In this part we want to find which of 11 crystals that contain iron has a degree of spin polarisation near the Fermi level of 56.63 %, within 4.00 %. The degree of spin polarisation near the Fermi level is calculated for one candidate at a time with RPBE in SIESTA 5.4.2. We did not relax the structures in this step. They had already been relaxed with PBE.

The table below lists the mean atomic mass of each candidate, which we already know.

| candidate | mean atomic mass (u) |
|---|---|
| MnFePt2 (I-4m2) | 125.24 |
| FeNi3CuPt3 (P-4m2) | 110.09 |
| FeNiC2O6 (R-3) | 23.46 |
| ZrFe2 (cubic Laves) | 67.64 |
| FeNi (P4mm) | 57.27 |
| FeGe (P6/mmm) | 64.24 |
| FeRuP (Amm2) | 62.63 |
| FeNiSi2O6 (R-3) | 26.67 |
| FeCoNi (Imm2) | 57.82 |
| MnFeCo2Ni4 (Pmm2) | 57.93 |
| FeCo2Ni (Pmm2) | 58.10 |

Among crystals that contain iron, earlier results show that a lower degree of spin polarisation near the Fermi level is mostly found where the mean atomic mass is higher. This guided our choice. First we calculated FeNiSi2O6: 100.00 %. The value is above the target, so we picked ZrFe2, which has a higher mean atomic mass (67.64 u). Its result is 7.51 %. From a straight line through the last two results, the target lies at a mean atomic mass of about 45.88 u. The nearest candidate left is FeNi, with 57.27 u, giving 55.87 %. This crystal fits the target of 56.63 %, and the search ends after three runs.